### Looking through crystals that contain germanium for a crystal with a given band gap

Using PySCF with B3PW91, we go through 10 crystals that contain germanium, one at a time, to find a band gap of 1.468 eV within 0.020 eV. All calculations start from structures relaxed earlier with PBEsol.

Below, each candidate is listed with its mean atomic mass, which we already know.

| candidate | structure | mean atomic mass (u) |
|---|---|---|
| Si3Ge3SnC | Cm | 54.11 |
| Si2Ge | P-3m1 | 42.93 |
| Si3Ge5 | P-43m | 55.93 |
| SiGe3 | P-4m2 | 61.49 |
| SiGe3 | P-6m2 | 61.49 |
| Ge2TeS | Cm | 76.23 |
| TiGeO3 | P4mm | 33.70 |
| SiGe | P3m1 | 50.36 |
| SiGe3 | P3m1 | 61.49 |
| SiGe2 | C2/m | 57.78 |

In earlier results for crystals that contain germanium, mean atomic mass and band gap mostly move in opposite directions: a higher mean atomic mass tends to mean a smaller band gap.

For Ge2TeS, the first candidate, we obtain 1.322 eV. The value falls short, so we look for a lower mean atomic mass. SiGe3 (P-4m2) has 61.49 u and gives 1.357 eV. Too low. We move to SiGe2, whose mean atomic mass is lower at 57.78 u, and get 1.461 eV. This crystal is the one we were looking for, and the search stops here.